Goal: a substitution energy of 2.99 eV (tolerance 0.09 eV) among 11 zinc-doped crystals. Method: MACE-MPA-0 in MACE, one candidate per run.

From earlier calculations I already have the change in volume per atom for every candidate, as shown in the following table.

| candidate | crystal structure | defect | change in volume (%) |
|---|---|---|---|
| GaAlAs2 | P3m1 | Zn-doped, cell of 36 atoms | 0.701 |
| BaMgAgGe2 | I-4m2 | Zn-doped, cell of 45 atoms | 0.163 |
| NaAuF4 | I4/mcm | Zn-doped, cell of 24 atoms | 0.149 |
| V3Co2NiSi3 | P3m1 | Zn-doped, cell of 36 atoms | 0.859 |
| Al3Co | P4/mmm | Zn-doped, cell of 32 atoms | 1.661 |
| CoSi | CsCl type | Zn-doped, cell of 32 atoms | 1.884 |
| Al3BiSbAs | P3m1 | Zn-doped, cell of 24 atoms | 0.118 |
| InCuO2 | C2/m | Zn-doped, +0.75% biaxial strain in the (11-20) plane, cell of 36 atoms | −0.053 |
| AlIn3BiSb3 | R3m | Zn-doped, cell of 32 atoms | −0.203 |
| PdIrGe | P4/nmm | Zn-doped, cell of 24 atoms | 0.292 |
| Ga2InSbAs2 | Imm2 | Zn-doped, −1% biaxial strain in the (001) plane, cell of 30 atoms | −0.137 |

To choose among the candidates, I rely on earlier results for zinc-doped crystals, which show that those with a larger change in volume per atom mostly have a higher substitution energy.

My first calculation was for Zn-doped Al3BiSbAs. It gave 0.24 eV. Since the value falls short of the target, I took Zn-doped Al3Co, whose change in volume per atom is larger at 1.661 %. The result was 1.23 eV. The result is below the target. Next came Zn-doped CoSi, with a larger change in volume per atom of 1.884 %, which gave 3.01 eV. This crystal is the one I was looking for.